Among 12 crystals of two elements, one with a shortest interatomic distance of 2.03 Å, within 0.03 Å, is sought. Each candidate gets its own r2SCAN+rVV10 calculation in the unnamed plane-wave code.

Known mean atomic mass of each candidate:

| candidate | structure | mean atomic mass (u) |
|---|---|---|
| CuI | P4/nmm | 95 |
| CrCl3 | C2/m | 40 |
| PtS2 | CdI2 type | 86 |
| HgI2 | 2H-MoS2 type | 151 |
| Ta2Se | P4/nmm | 147 |
| HfH2 | CdI2 type | 60 |
| Li2O | P-3m1 | 10 |
| PbO | Pbcm | 112 |
| CrCl3 | R-3 | 40 |
| CuF2 | CdCl2 type | 34 |
| NiTe2 | CdI2 type | 105 |
| MnCl2 | R-3m | 42 |

In crystals of two elements, mean atomic mass is a useful guide, since earlier results mostly pair a higher mean atomic mass with a larger shortest interatomic distance. First candidate: Li2O, with a shortest interatomic distance of 1.90 Å. That is below the target, so the next candidate should have a higher mean atomic mass: CuF2, whose mean atomic mass is 34 u. It gives 2.03 Å. That matches the target of 2.03 Å within the tolerance. Search done after two runs.